The question here is at which share of Ag replaced by Li the volume per atom of AgF (CsCl type) reaches 10.352 Å³, within 0.200 Å³. We answer it with calculations using PBEsol in VASP 6.6.1. Keep in mind that runs exist for 0, 50, 75 and 100 % only.

The search begins with a run at 50 %. The result is 11.491 Å³.

The result is above the target. A single run does not tell us the direction, so a second one follows at 0 %, giving 12.873 Å³.

A linear estimate from the last two runs puts the target near 91 %. We use the closest available setting, 100 %, and get 7.981 Å³.

The target is now bracketed by 50 % and 100 %. We continue at 75 %, between these two, which gives 10.247 Å³.

The run at 75 % gives 10.247 Å³ and meets the target of 10.352 Å³. In total we needed four runs.

For an exact value of 10.352 Å³, interpolation between the runs gives about 72.9 %.